Locating a prescribed transverse speed of sound among crystals of space group P3m1

We seek, among 12 crystals of space group P3m1, one whose transverse speed of sound is 4.065 km/s within 0.100 km/s, calculating the transverse speed of sound of one candidate at a time with PBEsol in the unnamed code.

The table gives the known mean atomic mass of each candidate.

```
candidate    mean atomic mass (u)
YScInN3                        48
In2Cu2Au                      111
HfWSi                         130
Cu2RhIr                       106
Cd2Hg2Te3Se                   136
Al3GaIn2P6                     47
GaBSb2                         81
Si7SnC8                        26
MgZnHgTe3                     112
Y3AlN4                         44
Cd2TeSe                       108
NbW2CN2                        83
```

Trend for crystals of space group P3m1 from earlier results: higher mean atomic mass, mostly lower transverse speed of sound. The candidates are chosen accordingly.

For In2Cu2Au, the first candidate, the transverse speed of sound is 1.896 km/s. The result falls short of the target. Next: YScInN3, whose mean atomic mass is lower (48 u). Result: 4.071 km/s. The target is 4.065 km/s, and this crystal meets it. Total: two runs.